The question addressed here is which pressure gives Ti2MoN3 (Immm) a lattice parameter c of 9.096 Å, to within 0.006 Å. Runs are carried out with PET-OMat-S in UPET 0.3.1. It should be borne in mind that the workflow permits runs at 0, 3, 6 and 12 GPa alone.

The search begins at 0 GPa, where the value is 9.208 Å. The value so far is too high. Since pressure usually shortens the lattice parameters, the next setting lies on the side this indicates, and 3 GPa gives 9.179 Å.

A straight line through the last two runs reaches the target at about 11.6 GPa. The nearest available setting is 12 GPa, which gives 9.093 Å. With this the target of 9.096 Å is met to within tolerance, and no further runs are needed.